## Search over biaxial strain in the (0001) plane for the minimum direct gap of MoSi2 (P6_222)

At which biaxial strain in the (0001) plane does MoSi2 (P6_222) have a minimum direct gap of 0.930 eV? Tolerance 0.010 eV. Runs use HSEsol in VASP. Note on geometry. Relaxed earlier with PBE, a different method. The available settings are 0, +1, +2 and +3 %. Nothing in between can be run.

First run at 0 %: 1.090 eV.

The value from the first run was too high. That run was already at an end of the available settings. So the search moves to the one side left. Next is +2 %, with 0.930 eV. The result is within the tolerance. The search is finished after two runs.